This section determines, by PBEsol calculations in Quantum ESPRESSO, the strain along [010] under uniaxial stress for which the volume per atom of W6Mo (Fmmm) is 15.707 Å³, within 0.010 Å³. No settings other than -0.75, 0, +0.75 and +1.5 % are accessible to calculation.

The initial run is made at 0 % and gives 15.623 Å³. At this stage the result was too low. It is known that stretching a crystal usually gives it more volume. Accordingly, the search moved to +0.75 %, where the calculated value was 15.675 Å³. The straight line through the two most recent points crosses the target at about +1.21 %. A run at +1.5 %, the nearest available setting, gives 15.727 Å³. The target value, 15.707 Å³, falls between the results for +0.75 % and +1.5 %, which are neighbouring settings. Neither result lies within the tolerance, and the search therefore found no suitable setting. The setting +1.5 % comes closest, with 15.727 Å³, and a linear estimate places the target near +1.21 %.